### Setting the strain normal to the plane of Ba2CaMoO6 (Fm-3m) by biaxial strain in the (001) plane

We looked for the biaxial strain in the (001) plane that brings the strain normal to the plane of Ba2CaMoO6 (Fm-3m) to -0.79 % (tolerance 0.20 %), calculating with PBE in VASP 6.6.1. Calculations can only be run at the following settings: -3, -1.5, +1.5 and +3 %.

The first run, at -1.5 %, gives 0.86 %.

So far the result is too high, and a crystal that is stretched in a plane usually gets thinner across it. That points to +1.5 %, which gives -0.77 %.

Close enough to -0.79 %, so the search is complete.